This part of the data set asks at which pressure the lattice parameter a of SrPbBr4 (P4/nmm) reaches 5.6790 Å, within 0.0300 Å. The answer comes from calculations with rev-vdW-DF2 in CP2K. Within this data set, results can only be looked up at 0, 2, 4 and 8 GPa.

A first run is made at 0 GPa. It gives 5.7321 Å. So far the value is too high. It is known that pressure usually shortens the lattice parameters. This points to 2 GPa as the next setting, and the run there gives 5.5938 Å. Between the neighbouring settings 0 GPa and 2 GPa, the result passes through the target of 5.6790 Å. Neither of the two results is within the tolerance, however, so no setting is accepted. The closest result comes from 0 GPa and is 5.7321 Å. A linear estimate places the target at about 0.8 GPa.